This search runs through 13 zinc vacancies to find a defect formation energy of 6.63 eV, allowing 0.20 eV. Calculations with SevenNet-l3i5+D3(BJ) in SevenNet are done for one crystal at a time. For each candidate, the maximum shift of a host atom is already available from previous calculations.

| candidate | crystal structure | defect | max. shift of a host atom (Å) |
|---|---|---|---|
| ZnIn2S4 | R3m | Zn vacancy, cell of 27 atoms | 0.156 |
| Zn4Hg2SeS5 | R3m | Zn vacancy (site 1 of 4), cell of 35 atoms | 0.327 |
| Mg3Zn4SeS6 | Cm | Zn vacancy (site 1 of 4), cell of 27 atoms | 0.185 |
| Zn3HgS4 | P-4m2 | Zn vacancy (site 1 of 2), +1.2% biaxial strain in the (001) plane, cell of 31 atoms | 0.202 |
| Zn2CdS3 | R3 | Zn vacancy (site 2 of 2), cell of 23 atoms | 0.223 |
| ZnO | zinc blende | Zn vacancy, cell of 31 atoms | 0.150 |
| MgZn4O5 | Cm | Zn vacancy (site 3 of 4), cell of 29 atoms | 0.196 |
| MgZn6Te2Se5 | R3m | Zn vacancy (site 2 of 6), cell of 41 atoms | 0.336 |
| ScZnInO4 | R3m | Zn vacancy, cell of 27 atoms | 0.230 |
| ZnGa2O4 | spinel | Zn vacancy, cell of 27 atoms | 0.087 |
| ZnAl2Se4 | I-4 | Zn vacancy, cell of 34 atoms | 0.227 |
| Mg2ZnCdO4 | Pmm2 | Zn vacancy, cell of 31 atoms | 0.223 |
| Zn2Al3GaO8 | R-3m | Zn vacancy, cell of 27 atoms | 0.088 |

Previous results for zinc vacancies relate the two properties. Those with a larger maximum shift of a host atom mostly have a lower defect formation energy, and this directs the choice.

1. The Zn vacancy in MgZn4O5 is calculated first and gives a defect formation energy of 5.65 eV.
2. A value below the target calls for a smaller maximum shift of a host atom. The choice is the Zn vacancy in ZnO, whose maximum shift of a host atom is 0.150 Å, and its result is 5.45 eV.
3. The result for the Zn vacancy in ZnO moved away from the target, against the rule of thumb. The maximum shift of a host atom is evidently not all that counts. The search continues. To raise the value, a candidate with a smaller maximum shift of a host atom is taken: the Zn vacancy in Zn2Al3GaO8, at 0.088 Å. The result is 6.41 eV.
4. This is too low, so a crystal with a smaller maximum shift of a host atom is next: the Zn vacancy in ZnGa2O4, with 0.087 Å. It gives 6.63 eV.

This crystal fulfils the condition. The search ends after four runs.